We are looking for a crystal among 8 films with (001) faces that contain silver whose surface energy is 1.08 J/m², to within 0.09 J/m². Each candidate is calculated with PBEsol in Quantum ESPRESSO 7.5, one after the other.

For each candidate, the mean nearest-neighbour distance is known from previous calculations, as listed below.

```
candidate    crystal structure    film  mean nearest-neighbour distance (Å)
AgW2(001)                 Fmmm  13.9 Å                               2.6938
Ag2CO3(001)             P2_1/m  14.8 Å                               1.5713
Zr2Ag(001)              I4/mmm   6.1 Å                               2.9374
Al3Ag(001)                C2/m   4.8 Å                               2.6181
Ag(001)                    fcc  10.3 Å                               2.8441
CaZnAg(001)               C2/m   5.3 Å                               2.6936
AgCl(001)            rock salt  10.9 Å                               2.6932
AgReO4(001)             I4_1/a   8.5 Å                               1.8594
```

A useful guide comes from earlier results for films with (001) faces that contain silver: where the mean nearest-neighbour distance is larger, the surface energy is mostly higher as well.

The first candidate is CaZnAg(001), and its surface energy comes out as 0.71 J/m². Too low. We therefore moved to a larger mean nearest-neighbour distance and took Ag(001), with 2.8441 Å. It yields 1.10 J/m². This crystal is the one we were looking for, so the search stops here.